In this example we have 15 crystals that contain tantalum and want to find one whose density of states near the Fermi level is 0.314 states/eV per atom, within 0.010 states/eV per atom. The density of states near the Fermi level is calculated for one candidate at a time, using PBEsol in VASP. We can draw on earlier calculations here, since they give the mean nearest-neighbour distance of every candidate. The table that follows summarizes them.

| candidate | mean nearest-neighbour distance (Å) |
|---|---|
| ZrTa2W2C5 (Imm2) | 2.197 |
| Ta2S5 (Cmmm) | 2.371 |
| TiTa2SiC2 (I4mm) | 2.221 |
| TiTaPb2O6 (I4/m) | 2.132 |
| Ta2NbGe6 (C222) | 2.654 |
| BaTa2PbO6 (P4/mmm) | 2.196 |
| TaPF (Cmmm) | 2.268 |
| ZrTaSiGe (Pmmm) | 2.666 |
| TiTaGe2O6 (P4/mmm) | 2.055 |
| TiTaAl3Co (Amm2) | 2.666 |
| BaTaSe2 (P-6m2) | 2.742 |
| BaTa3O6 (R3m) | 2.117 |
| HfTaCN (R3m) | 2.219 |
| SrCaTa2O6 (Amm2) | 2.119 |
| Zr3Ta2C5 (P-6m2) | 2.292 |

For crystals that contain tantalum, earlier results suggest that a larger mean nearest-neighbour distance usually goes together with a higher density of states near the Fermi level. This gives us a useful hint about which candidate to try next.

The first candidate is BaTaSe2, and the calculation gives a density of states near the Fermi level of 0.495 states/eV per atom.

This is too high, so we next try a crystal with a smaller mean nearest-neighbour distance: Ta2S5, whose mean nearest-neighbour distance is 2.371 Å. It gives 0.530 states/eV per atom.

The result for Ta2S5 has moved away from the target, against our rule of thumb, which shows that the mean nearest-neighbour distance is not all that matters. We continue the search from here. To bring the value down toward the target, we pick a crystal with a smaller mean nearest-neighbour distance, namely TiTaGe2O6 with 2.055 Å. It yields 0.320 states/eV per atom.

So this is the crystal we were looking for, with a result close enough to 0.314 states/eV per atom. The search took three runs.